In this protocol the pressure is varied until the minimum direct gap of Se (R-3), calculated with HSE06+D3 in VASP, matches 1.724 eV within 0.040 eV. The setup permits computations at 0, 2, 4, 6 and 8 GPa, and no further settings are included in the series.

We begin at 0 GPa, where the calculation yields 2.638 eV.

The extreme setting used in the first run produced a value that was too high, which leaves only one side of the range open. The run with 2 GPa follows and gives 2.198 eV.

A linear estimate based on the two latest runs puts the target near 4.2 GPa. Running at 4 GPa, the nearest available setting, we obtain 1.964 eV.

From a straight line through the last two points, the target should lie at about 6.1 GPa. The closest setting that can be used is 6 GPa, which yields 1.806 eV.

The last step went in the right direction but not far enough, so we continue further to 8 GPa, which gives 1.716 eV.

That is close enough to the target, so the search stops at this point, having taken five runs.

An interpolation between the calculated points indicates that the value would equal 1.724 eV at roughly 7.82 GPa.